The target is a lattice parameter a of 12.3252 Å for Zr2TiGeO8 (Cm), with a tolerance of 0.0090 Å, and the setting to be varied is the pressure. The calculations are done with PET-MAD-S 1.6 in UPET 0.3.1. Runs can be carried out only at 0, 5, 10, 15 and 20 GPa, so the answer has to be found among these settings.

As a starting point, a run at 0 GPa yields 12.4872 Å. Pressure usually shortens the lattice parameters, as is known from physics. With the current value too high, this fixes the side on which the next setting lies, and 5 GPa was therefore run. Its result was 12.4189 Å.

By a linear estimate from the two most recent runs, the target lies at about 11.9 GPa. The calculation at the nearest available setting, 10 GPa, gives 12.3685 Å. The last two runs define a straight line that crosses the target at about 14.3 GPa. Of the available settings, 15 GPa is closest, and it yields 12.3294 Å. This is close enough to the target to end the search, which took four runs in total.

The table below lists all of the runs described above, in the order in which they were carried out.

```
pressure (GPa),a (Å)
0,12.4872
5,12.4189
10,12.3685
15,12.3294
```